**Formation energy as a criterion for choosing among crystals that contain lead**

The question considered here is which of 15 crystals that contain lead has a formation energy of −1.58 eV/atom, within 0.08 eV/atom. The formation energy is calculated for one candidate at a time with PBE in Quantum ESPRESSO 7.5.

For each of the candidates, the mean nearest-neighbour distance is already known from previous calculations and is shown below.

```json
[
  {"candidate": "GeSnPbC (Pmm2)", "mean nearest-neighbour distance (Å)": 2.3918},
  {"candidate": "CaZr2PbO6 (Pmm2)", "mean nearest-neighbour distance (Å)": 2.1145},
  {"candidate": "SiPb2O4 (I4/mmm)", "mean nearest-neighbour distance (Å)": 2.0490},
  {"candidate": "RbPbIBr2 (P4/mmm)", "mean nearest-neighbour distance (Å)": 3.2752},
  {"candidate": "NbGaPb2O6 (P4/mmm)", "mean nearest-neighbour distance (Å)": 2.1323},
  {"candidate": "RuPbSO2 (P4/mmm)", "mean nearest-neighbour distance (Å)": 2.2425},
  {"candidate": "Cd2Ni6HgPb3 (P-6m2)", "mean nearest-neighbour distance (Å)": 2.6693},
  {"candidate": "RuPbSe4 (Cmmm)", "mean nearest-neighbour distance (Å)": 2.5464},
  {"candidate": "Mg2Pb3Se2S3 (R3m)", "mean nearest-neighbour distance (Å)": 2.8531},
  {"candidate": "NbSnPb2O6 (P4/mmm)", "mean nearest-neighbour distance (Å)": 2.2037},
  {"candidate": "Sr2SnPbO6 (I4/m)", "mean nearest-neighbour distance (Å)": 2.2026},
  {"candidate": "Ba2PbO4 (I4/mmm)", "mean nearest-neighbour distance (Å)": 2.2965},
  {"candidate": "CaAl2SiPb (P3m1)", "mean nearest-neighbour distance (Å)": 2.6979},
  {"candidate": "SnPb3O (Pm-3m)", "mean nearest-neighbour distance (Å)": 2.7553},
  {"candidate": "CaSn2PbO6 (Pmm2)", "mean nearest-neighbour distance (Å)": 2.1366}
]
```

Among crystals that contain lead, a larger mean nearest-neighbour distance has generally gone together with a higher formation energy in earlier results, and the search makes use of this. The search begins with RuPbSe4. Its formation energy is calculated to be 0.06 eV/atom. Since the value is too high, SiPb2O4 is calculated next, its mean nearest-neighbour distance (2.0490 Å) being smaller. The result is −1.62 eV/atom. Its value lies within the tolerance, and this crystal is accordingly the one that was sought. The search required two runs.